In this exercise, the biaxial strain in the (0001) plane is varied until the strain normal to the plane of MgCdSn2O6 (R3) lies within 0.20 % of -1.82 %. The strain normal to the plane is calculated with PBEsol in VASP 6.6.1. For this exercise, the available settings are limited to -2, -1, +1 and +2 %.

Starting at -2 %, the result is 1.88 %. So far the result is too high, and it is known that a crystal that is stretched in a plane usually gets thinner across it. The search therefore continues with +1 % and obtains -0.88 %.

From a linear estimate based on the last two runs, the target lies near +2.0 %. The closest setting we can use is +2 %, giving -1.73 %. The target of -1.82 % is now met within the tolerance, and the search is complete.